Among 10 crystals that contain sulfur, one with a band gap of 0.829 eV is wanted, to within 0.040 eV. The band gap is obtained for each candidate in turn with AM05, using VASP 6.6.1.

Previous calculations give the formation energy for each of the candidates. These values are set out in the table that follows.

| candidate | structure | formation energy (eV/atom) |
|---|---|---|
| Hg5Se2S3 | I-4m2 | -0.17 |
| VCu3S4 | P-43m | -0.58 |
| Pb7Se3S4 | R-3m | -0.52 |
| AlGaAu2S4 | I-4 | -0.42 |
| ZrSn3S8 | R-3m | -0.60 |
| GaCuS2 | I-42d | -0.56 |
| GeSb2S4 | I-4m2 | -0.13 |
| CdPbS2 | R-3m | -0.46 |
| Sn4Se3S | Pm-3m | -0.42 |
| VCu3Se3S | R3m | -0.50 |

For crystals that contain sulfur, previous results indicate that the formation energy and the band gap tend to move in opposite directions, a higher formation energy mostly accompanying a smaller band gap. The next candidate is chosen with this in mind. The first candidate is Hg5Se2S3, with a band gap of 0.000 eV. Since the result falls short of the target, VCu3Se3S is chosen next for its lower formation energy of -0.50 eV/atom. Its value is 0.829 eV. This is the crystal sought, as its value is close enough to 0.829 eV.